### Finding the pressure at which ZnCu (CsCl type) reaches a wanted mean nearest-neighbour distance

For ZnCu (CsCl type), we ask which pressure gives a mean nearest-neighbour distance of 2.5189 Å, with a tolerance of 0.0050 Å, and answer it with r2SCAN runs in the unnamed code. Runs can be performed at 0, 4, 8 and 12 GPa, but not at any intermediate setting.

The first calculation, at 0 GPa, yields 2.5289 Å.

The value we have is too high, and pressure usually brings the atoms closer together. This places the next run at 8 GPa, which returns 2.4850 Å.

The results at 0 GPa and 8 GPa bracket the target. At 4 GPa, between the two, we obtain 2.5055 Å.

Between the neighbouring settings 0 GPa and 4 GPa the result passes through 2.5189 Å, yet neither run falls within the tolerance. Of the two, 0 GPa is closer, giving 2.5289 Å. Interpolating linearly, we expect the target at roughly 1.7 GPa.

All the runs described above appear in the following table, in the order in which they were made.

\begin{tabular}{lr}
\hline
pressure (GPa) & mean nearest-neighbour distance (Å) \\
\hline
0 & 2.5289 \\
8 & 2.4850 \\
4 & 2.5055 \\
\hline
\end{tabular}